The task is to find, among 10 crystals that contain germanium, a crystal with a density of 15.4 g/cm³, within 0.2 g/cm³. Each candidate is calculated in turn with MACE-MPA-0 in MACE. The table below gives the known mean atomic mass of each candidate.

| candidate | structure | mean atomic mass (u) |
|---|---|---|
| GeSnSb2Te5 | Cm | 119.2 |
| Si2Ge3Pb | I-4m2 | 80.2 |
| GePbB2O6 | R-3 | 39.7 |
| MnIrGe2 | P6/mmm | 98.1 |
| MgGeO3 | I4/mcm | 29.0 |
| Ta6GaGe | Pm-3 | 153.5 |
| Cu2HgGeS4 | P1 | 66.1 |
| NaAlGe | half-Heusler | 40.9 |
| Si3Ge2Sn2C3 | P3m1 | 50.3 |
| Be2Ge | antifluorite | 30.2 |

We let earlier results for crystals that contain germanium guide the choice. In those, the ones with a higher mean atomic mass mostly have a higher density.

Our first calculation is for MgGeO3, and it gives a density of 4.9 g/cm³.

We need to go up, so we try a higher mean atomic mass: Ta6GaGe at 153.5 u, which gives 15.3 g/cm³.

That matches the target of 15.4 g/cm³, so this is the crystal we were looking for, found after two runs.